Sought is a crystal among 11 films with (110) faces whose band gap lies within 0.08 eV of 1.35 eV. Calculations use r2SCAN+D3(BJ) in the unnamed plane-wave code, one candidate after another.

Given data: the mean nearest-neighbour distance of every candidate, taken from earlier calculations.

| candidate | crystal structure | film | mean nearest-neighbour distance (Å) |
|---|---|---|---|
| ZnO(110) | P4_2/mnm | 5.9 Å | 1.87 |
| GaAlP2(110) | I-42d | 9.6 Å | 2.33 |
| Ti4Al5Ag(110) | P4/mmm | 4.0 Å | 2.68 |
| TaNbC2(110) | P4/mmm | 4.5 Å | 2.14 |
| HfO2(110) | P2_1/c | 3.6 Å | 1.98 |
| SrCaSbI(110) | P4/mmm | 6.6 Å | 3.19 |
| TiAlCu2(110) | Heusler | 8.4 Å | 2.55 |
| ScGa2N3(110) | – | 10 Å, Sc at the surface | 1.95 |
| SnO2(110) | rutile | 10.2 Å | 2.01 |
| Zr4AgAu(110) | P4/mmm | 6.9 Å | 2.91 |
| HfCd(110) | P4/nmm | 4.3 Å | 2.99 |

To choose the next candidate, use the trend seen earlier for films with (110) faces: those with a larger mean nearest-neighbour distance mostly have a smaller band gap.

The first candidate is TaNbC2(110), with a band gap of 0.00 eV. Below the target: a smaller mean nearest-neighbour distance is needed, and ZnO(110), at 1.87 Å, gives 1.94 eV. From the last two results, a linear estimate points to a mean nearest-neighbour distance of about 1.95 Å. Of the remaining crystals, ScGa2N3(110), at 1.95 Å, is nearest. It gives 1.46 eV. By a linear estimate from the last two results, the target lies at a mean nearest-neighbour distance near 1.97 Å. Closest among the rest is HfO2(110), at 1.98 Å, which gives 4.53 eV. The result for HfO2(110) moved away from the target, against the rule of thumb, so mean nearest-neighbour distance is not all that counts. The search continues. Since the value is too high, the search moves to a larger mean nearest-neighbour distance. The choice is SnO2(110) (2.01 Å), which gives 1.34 eV. The search therefore ends here, after five runs, with the crystal that reaches 1.35 eV.